Calculations with PBEsol, carried out in VASP 6.6.1, were used to determine the thickness of a film with (100) faces at which the density of states near the Fermi level of ZrAl3 (I4/mmm) equals 0.688 states/eV per atom within 0.002 states/eV per atom. Calculations are available only at the following settings: 4, 6, 8 and 10 Å.

The search begins at 4 Å, where the result is 0.693 states/eV per atom.

A value that is too high at the outermost setting leaves only one direction open. This was the outcome of the first run, and the search continued with 8 Å, which gave 0.521 states/eV per atom.

Between 4 Å and 8 Å the result passes the target. The intermediate setting 6 Å is therefore tried, giving 0.688 states/eV per atom.

The result is close enough to 0.688 states/eV per atom, so no further runs are needed. The search took three runs.